**ZnBeS2 (P3m1): setting the static permittivity through the choice of biaxial strain in the (0001) plane**

To find the biaxial strain in the (0001) plane at which ZnBeS2 (P3m1) has a static permittivity of 8.03 (within 0.04), I ran a series of PBE calculations in Quantum ESPRESSO. No settings other than -3, -1.5, 0, +1.5 and +3 % can be used for the runs.

At 0 %, the calculation gives 8.29.
The value is above the target. Since one point does not indicate the direction, I tried −3 % next, which gave 8.02.
That is close enough to the target of 8.03, and the search concludes after two runs.